For CaLiSb (P4/nmm), we seek the biaxial strain in the (001) plane that yields a volume per atom of 24.4 Å³ to within 0.1 Å³, by means of PBEsol calculations in GPAW 26.7.0. The search is restricted to the discrete settings 0, +1, +2 and +3 %.

An initial run at +2 % yields 24.8 Å³.

The present value is too high. Because stretching a crystal usually gives it more volume, the appropriate next setting is +1 %, and this yields 24.6 Å³.

A straight line through the last two runs reaches the target at approximately 0.0 %. The nearest available setting, 0 %, gives 24.4 Å³.

This value meets the target within the tolerance, and no further calculations are required.